## Pressure as a means of setting the density of Nb2Ru9Mo (P4/mmm)

Using GPAW with r2SCAN, we determine the pressure at which the density of Nb2Ru9Mo (P4/mmm) comes to 11.61 g/cm³, allowing a tolerance of 0.01 g/cm³. Runs are limited to 0, 2, 4 and 6 GPa, and no intermediate settings are available.

Starting at 0 GPa, we obtain 11.46 g/cm³. Physically, pressure raises the density. As the value so far is too low, the next run was made with 2 GPa, which yields 11.54 g/cm³.

A straight line through the last two runs reaches the target at about 3.8 GPa. The nearest available setting is 4 GPa, which gives 11.61 g/cm³. This agrees with the target of 11.61 g/cm³ within the tolerance, and the search ends after three runs.